# Picking from films that contain gallium a crystal with the right surface energy

Among 11 films that contain gallium, the aim was to find one whose surface energy is 0.869 J/m², give or take 0.020 J/m². Each candidate was calculated in turn with PBE, using VASP.

The table below gives the mean nearest-neighbour distance for each candidate, taken from earlier calculations.

| candidate | crystal structure | film | mean nearest-neighbour distance (Å) |
|---|---|---|---|
| Al2Ga3Sb5(100) | I-4m2 | 6.6 Å | 2.689 |
| Ga2SbAsP2(100) | Imm2 | 5.9 Å | 2.489 |
| GaIn2AsP2(010) | Imm2 | 8.3 Å | 2.501 |
| GaIn4Sb5(010) | Cm | 9.3 Å | 2.792 |
| GaInPt(110) | half-Heusler | 4.4 Å | 2.584 |
| Ga2In3As5(010) | Cm | 6.4 Å | 2.543 |
| AlGaIn2Sb4(11-20) | R3m | 4.6 Å | 2.718 |
| ScAl2GaN4(110) | P4mm | 8.6 Å | 2.020 |
| Ga2In3As2P3(100) | Imm2 | 8.3 Å | 2.490 |
| GaAlN2(100) | Pmn2_1 | 7.9 Å | 1.868 |
| Al2GaAs2P(010) | Imm2 | 18.0 Å | 2.413 |

Earlier results for films that contain gallium show that those with a larger mean nearest-neighbour distance mostly have a lower surface energy, and I used that to guide the choice.

The search began with Al2Ga3Sb5(100), giving 0.514 J/m². Being below the target, this pointed towards a smaller mean nearest-neighbour distance, so I took Ga2SbAsP2(100) next, with a mean nearest-neighbour distance of 2.489 Å, and got 0.580 J/m². Too low, so I moved to a crystal with a smaller mean nearest-neighbour distance, namely Al2GaAs2P(010) (2.413 Å), which gave 0.737 J/m². That is too low, so the next candidate had a smaller mean nearest-neighbour distance: ScAl2GaN4(110), at 2.020 Å. It gave 0.864 J/m². This crystal fits the target, so no further candidates needed checking.